**Tuning the volume per atom of SrAlSiH (P3m1) through the share of Sr replaced by Ba**

To find the share of Sr replaced by Ba at which SrAlSiH (P3m1) attains a volume per atom of 18.4 Å³, within 0.1 Å³, we performed a series of PBEsol calculations with VASP. Since runs are possible only at 0, 33.3, 66.7 and 100 %, the answer is restricted to these values.

Starting at 33.3 %, we obtain 19.1 Å³. This value is too high, and since a single run does not show in which direction to proceed, a second calculation was performed at 100 %, giving 20.3 Å³. The value moved away from the target with the last step, so a run on the opposite side, at 0 %, was carried out and gives 18.4 Å³. This value lies within the tolerance, so the search was complete after three runs.